The aim is to identify, among 12 crystals of space group Pm-3, one with a transverse speed of sound of 2.399 km/s within 0.050 km/s. The candidates are calculated one after the other with PET-MAD-S 1.6 in UPET.

From earlier calculations, the mean nearest-neighbour distance is known for each of the candidates. The table below gives these values.

```json
[
  {"candidate": "AlMo6Ge", "mean nearest-neighbour distance (Å)": 2.54},
  {"candidate": "Ta7Ir", "mean nearest-neighbour distance (Å)": 2.67},
  {"candidate": "PtIrMo6", "mean nearest-neighbour distance (Å)": 2.55},
  {"candidate": "Nb6BiSb", "mean nearest-neighbour distance (Å)": 2.71},
  {"candidate": "AlIrMo6", "mean nearest-neighbour distance (Å)": 2.50},
  {"candidate": "Nb6AlPb", "mean nearest-neighbour distance (Å)": 2.64},
  {"candidate": "AlPtMo6", "mean nearest-neighbour distance (Å)": 2.51},
  {"candidate": "Al7Mo", "mean nearest-neighbour distance (Å)": 2.54},
  {"candidate": "IrMo7", "mean nearest-neighbour distance (Å)": 2.55},
  {"candidate": "AlMo6Sn", "mean nearest-neighbour distance (Å)": 2.53},
  {"candidate": "Nb6AlIn", "mean nearest-neighbour distance (Å)": 2.66},
  {"candidate": "Nb6AlAs", "mean nearest-neighbour distance (Å)": 2.66}
]
```

For crystals of space group Pm-3, a larger mean nearest-neighbour distance has mostly been found to go with a lower transverse speed of sound in earlier results, and the choice of the next candidate is guided accordingly.

The calculation is first performed for Nb6AlPb, yielding a transverse speed of sound of 2.633 km/s. A crystal with a larger mean nearest-neighbour distance is needed because the last value is too high. The choice falls on Ta7Ir (mean nearest-neighbour distance 2.67 Å), which gives 2.108 km/s. To raise the result, a crystal with a smaller mean nearest-neighbour distance is required, and Nb6AlIn, with 2.66 Å, is selected. It gives 2.382 km/s. With this, the crystal that was sought has been found.